## Search among crystals of space group R3m for a specified minimum optical phonon frequency

Using CP2K with rev-vdW-DF2, the minimum optical phonon frequency is calculated for candidates from 12 crystals of space group R3m, one at a time, until one reaches 59.99 cm⁻¹ within 4.00 cm⁻¹. The candidates and their mean nearest-neighbour distance, as obtained in earlier calculations, are tabulated below.

| candidate | mean nearest-neighbour distance (Å) |
|---|---|
| BiSbSe3 | 2.9130 |
| Zn2TeS | 2.4352 |
| ScInAsCl | 2.6407 |
| In2TeSe | 2.7851 |
| GeSnS2 | 2.7135 |
| GeSb2Te3Se | 2.9831 |
| HfTiC2 | 2.0692 |
| Hg2TeS | 2.6621 |
| B2SbP | 2.0444 |
| GaGe2SbTe5 | 2.9208 |
| SrSnS3 | 2.8001 |
| GeSb2Se4 | 2.8123 |

For crystals of space group R3m, previous results indicate that the minimum optical phonon frequency is mostly lower where the mean nearest-neighbour distance is larger, and the search makes use of this.

The first candidate is ScInAsCl, whose minimum optical phonon frequency comes out at 46.21 cm⁻¹. This is too low, so a crystal with a smaller mean nearest-neighbour distance comes next: Zn2TeS, whose mean nearest-neighbour distance is 2.4352 Å. It gives 58.79 cm⁻¹. This meets the target of 59.99 cm⁻¹ to within tolerance, and the search among the crystals ends.